Our task is to find, among 9 crystals that contain chromium, a crystal with a density of 3.099 g/cm³, within 0.200 g/cm³. Each candidate is calculated in turn with rev-vdW-DF2, using VASP 6.6.1. The mean atomic mass of each candidate is known beforehand and is listed below.

```
candidate           mean atomic mass (u)
CrCuP2S6 (C2)                         37
Cr2TeBr2O (Pmm2)                      68
CrClO (P2/c)                          34
Cr2SbIBr2 (Pmm2)                      85
CrPt3Se8 (P2/m)                      106
Cr2PtTe4Se2 (P3m1)                   107
Cr2PCl (R3m)                          43
VCrTe4 (P-6m2)                       102
CrS2 (I-42d)                          39
```

Within crystals that contain chromium, earlier results show that a higher density is mostly found together with a higher mean atomic mass, and we let this guide the choice. The search opens with Cr2PtTe4Se2, whose calculated density is 7.512 g/cm³. Since the result is too high, CrS2 comes next. Its mean atomic mass of 39 u is lower. The calculation gives 3.023 g/cm³. That falls within the tolerance, so the search ends here with this crystal after two runs.